The question is which pressure gives YSc2Al2N5 (R3m) a lattice parameter a of 3.117 Å, allowing 0.002 Å. It is settled by PBE calculations in VASP. Runs exist for 0, 1.5, 3 and 6 GPa only.

The search begins at 0 GPa, with a result of 3.148 Å. The value so far is too high. Since pressure usually shortens the lattice parameters, the next setting is 3 GPa, on the side this points to. It gives 3.133 Å. The last two runs, joined by a straight line, point to roughly 6.2 GPa. 6 GPa is the closest setting available and yields 3.118 Å. That result meets the target of 3.117 Å within the tolerance, so no further runs are needed.